The question was at which strain along [0001] under uniaxial stress the transverse strain of Al3AsP2 (P3m1) came to -0.09 %, within 0.02 %. This was answered by PBEsol calculations in VASP. Runs were possible only at -1, -0.5, +0.5 and +1 %.

The series began at -1 %, with a result of 0.21 %. The value so far was too high. Since a crystal that is stretched in one direction usually shrinks across it, the next run used -0.5 %, on the side this pointed to, and gave 0.11 %. Fitting a straight line to the last two runs gave about +0.50 %. The closest setting on hand, +0.5 %, was run next and gave -0.10 %. That met the target within the tolerance. The search was closed after three runs.

The runs were as follows, in the order they were done.

```
strain (%),transverse strain (%)
-1,0.21
-0.5,0.11
0.5,-0.10
```